Which of 11 crystals of two elements has an elastic constant C11 of 130.67 GPa, within 4.00 GPa? To answer this, the elastic constant C11 is calculated with rSCAN in GPAW 26.7.0 for one candidate after another.

The table below lists the volume per atom of every candidate, taken from earlier calculations.

```
candidate    structure  volume per atom (Å³)
InP        zinc blende                 25.58
BaSe         rock salt                 36.92
AlAs       zinc blende                 22.89
BaCl2         fluorite                 33.07
TlBr         rock salt                 37.04
PbTe         rock salt                 34.85
BaO          rock salt                 21.52
GaP        zinc blende                 20.54
AlN          rock salt                  8.23
TlCl         rock salt                 32.90
RbBr         rock salt                 41.35
```

In earlier results for crystals of two elements, the volume per atom and the elastic constant C11 mostly move in opposite directions, so that a larger volume per atom tends to mean a lower elastic constant C11. The candidates are picked with this in mind.

The first candidate is TlCl, and its elastic constant C11 comes out at 49.52 GPa. Since the value is too low, the next choice is AlAs, with a smaller volume per atom of 22.89 Å³. The result is 117.17 GPa. A linear estimate from the last two results places the target near a volume per atom of 20.89 Å³. The closest remaining candidate is GaP (20.54 Å³), which gives 144.62 GPa. A linear estimate puts the target at a volume per atom of about 21.73 Å³. Of the remaining crystals, BaO comes closest with 21.52 Å³, and its calculation gives 137.35 GPa. The search stops here. Based on the results collected and the rule used for the search, the crystal we are looking for should have a volume per atom between 21.52 Å³ and 22.89 Å³, but no candidate that has not yet been tried lies in that interval. The nearest value found was 137.35 GPa, for BaO.